## Adjusting the biaxial strain in the (0001) plane to reach a required density of ZnSiO3 (R32)

For ZnSiO3 (R32), the biaxial strain in the (0001) plane is sought at which the density comes to 5.199 g/cm³ (within 0.010 g/cm³). Calculations with PBEsol in VASP 6.6.1 were used for this. The available settings are limited to -1, 0, +1 and +2 %.

The first run, at 0 %, gives 5.271 g/cm³.
The value so far is too high. Since stretching a crystal usually lowers its density, the next run uses +1 %, which gives 5.195 g/cm³.
That lies within the tolerance, and no further runs were needed.
If the runs are interpolated, exactly 5.199 g/cm³ corresponds to about +0.95 %.